Which of 12 crystals that contain oxygen had a density of 6.101 g/cm³, within 0.100 g/cm³? To find out, we calculated the density of one candidate at a time, using MACE-MPA-0 in MACE.

Before starting, we collected the known mean atomic mass of each candidate in a table.

| candidate | mean atomic mass (u) |
|---|---|
| LaMgPO (R-3m) | 52.5 |
| Ca2TaRuO6 (I4/m) | 45.8 |
| Zn3Sb2O8 (P2_1/c) | 43.7 |
| ZnTeO4 (P2/c) | 42.8 |
| Lu2TaN3O (Immm) | 84.1 |
| Ca2AlSbO6 (Fm-3m) | 32.5 |
| Ti3GeO8 (Immm) | 28.7 |
| Be3HgO4 (Amm2) | 36.5 |
| CsPd2O3 (R-3m) | 65.6 |
| CaNi2O4 (I4_1/a) | 31.6 |
| BaTiAl2O6 (P4/mmm) | 33.5 |
| TaAg2SbO6 (R-3) | 61.4 |

Our choice was guided by earlier results for crystals that contain oxygen. In those, a higher mean atomic mass had mostly come with a higher density. As the first candidate we took Lu2TaN3O. The result was 10.544 g/cm³. Too high. We moved to a crystal with a lower mean atomic mass and chose ZnTeO4, at 42.8 u. Its result was 6.062 g/cm³. Its result fell within the tolerance of the target, and we ended the search after two runs.